The biaxial strain in the (0001) plane is varied for ZnS (P6_3mc). The aim is a mean nearest-neighbour distance of 2.3078 Å, with a tolerance of 0.0020 Å. UPET computes each run with PET-OMAD-S. Only the following settings can be computed: -3, -2, -1 and 0 %.

First run: at 0 %, the value is 2.3195 Å. The value so far is too high. We know that stretching a crystal usually moves its atoms apart. The next setting is therefore −1 %. It gives 2.3073 Å. The target of 2.3078 Å is met within the tolerance. The search stops here.